Which of 10 crystals of space group Imm2 that contain nitrogen has a density of 5.102 g/cm³, within 0.300 g/cm³? We calculate the density one candidate at a time with PET-OMat-S in UPET 0.3.1.

The table below gives the known mean atomic mass of each candidate.

```
candidate  mean atomic mass (u)
As3N5                        37
TaNbN2                       75
Hf2NbCN2                     82
ZrHf2W2N5                    89
V4Ru4N                       69
Sc2GaBN4                     28
P3N5                         20
Ga5P4N                       49
ZrWN2                        76
Sb3N5                        54
```

Previous results for crystals of space group Imm2 that contain nitrogen suggest that their density mostly rises with the mean atomic mass, being higher where the mean atomic mass is higher. This relation guided which candidates were tried.

The search starts with TaNbN2, for which the density is 11.356 g/cm³. The value exceeds the target, so the next candidate has a lower mean atomic mass. This is As3N5, with 37 u, and it gives 5.182 g/cm³. This is the crystal that was sought, and the search ends here.